Finding the strain along [010] under uniaxial stress that gives SiGeN2O (P2_1) a chosen uniaxial stress

Our target is a uniaxial stress of -5.14 GPa for SiGeN2O (P2_1), with a tolerance of 0.50 GPa. The setting we vary is the strain along [010] under uniaxial stress, and each run uses PBEsol in VASP. In this workflow the setting can take the values -2, -1, +1 and +2 % and nothing in between.

We start at -1 % and obtain -2.50 GPa.
So far the result is too high, and more stretching needs more tensile stress. The search therefore moves to -2 %, on the side that corrects this, and obtains -5.10 GPa.
This meets the target within the tolerance, and the search is complete after two runs.